# Search over biaxial strain in the (010) plane for a chosen band gap in AlGa3O6 (Cm)

This section records a search for the biaxial strain in the (010) plane that brings the band gap of AlGa3O6 (Cm) to 2.90 eV, with a tolerance of 0.01 eV. All runs use PBEsol in Quantum ESPRESSO 7.5. Calculations are available only at the following settings: -2.25, -1.5, -0.75 and 0 %.

At 0 %, the first run yields 2.73 eV.
The search proceeds to -1.5 % and obtains 2.90 eV. This follows from the first run, made at the edge of the range, having returned too low a value, which left only one side to explore.
As this falls within the tolerance, the search is complete.